At which strain along [111] under uniaxial stress does the transverse strain of Zn2CuAu (Heusler) come to −0.40 %, within 0.08 %? The question was answered with SevenNet-l3i5 calculations carried out in SevenNet 0.13.0. Runs are available at -2, -1, +1 and +2 % and at no other settings, which means the setting in question can only be one of these.

The initial run is made at −2 % and gives 0.85 %. It is known that a crystal that is stretched in one direction usually shrinks across it. With the current value too high, this pointed the search toward −1 %, and the run there gave 0.42 %.

A linear estimate from the last two results places the target near +0.9 %. The closest setting available is +1 %, where the value is −0.41 %. The result is within the tolerance of the target, which concludes the search.